We have 14 crystals of space group P1 that contain arsenic and want one with a density of 5.025 g/cm³, give or take 0.040 g/cm³. Each candidate gets its own PBEsol calculation in VASP.

The search can draw on the mean atomic mass, known for all candidates and listed below.

| candidate | mean atomic mass (u) |
|---|---|
| AlGa2In3As6 | 80 |
| Ga5InAs5P | 72 |
| AlGa2In2As5 | 77 |
| Ga2In4Sb3AsP2 | 92 |
| AlIn4SbAs3P | 86 |
| Na6AsPSe4S4 | 43 |
| Be2SiSnSb2As2 | 70 |
| Ga4SbAs2P | 73 |
| In10Sb3As6P | 100 |
| In10SbAs6P3 | 91 |
| Ga2In2SbAsP2 | 78 |
| Zn4Sn4Sb2AsP5 | 76 |
| Cd4Si3GeAs4P4 | 64 |
| Al3GaIn4As4P4 | 65 |

Earlier data on crystals of space group P1 that contain arsenic suggest that the mean atomic mass and the density rise together: a higher mean atomic mass mostly comes with a higher density. The choice of candidates follows this.

AlIn4SbAs3P goes first, with a density of 5.212 g/cm³. Since the value lies above the target, we choose AlGa2In3As6 for its lower mean atomic mass, 80 u. Its result is 5.245 g/cm³. The value for AlGa2In3As6 moves the wrong way. Other factors besides the mean atomic mass are at work, so we keep searching. To bring the value down, we try Zn4Sn4Sb2AsP5, with a mean atomic mass of 76 u, which is lower. It returns 5.106 g/cm³. The last two results, joined by a straight line, suggest a mean atomic mass of about 74 u. Among those left, Ga4SbAs2P (73 u) fits best. Its result is 5.169 g/cm³. The result for Ga4SbAs2P moves away from the target, against the rule of thumb, so the mean atomic mass is not all that counts. The search continues. Since the value lies above the target, we choose Be2SiSnSb2As2 for its lower mean atomic mass, 70 u. Its result is 5.038 g/cm³. With that, the search finds its crystal and ends.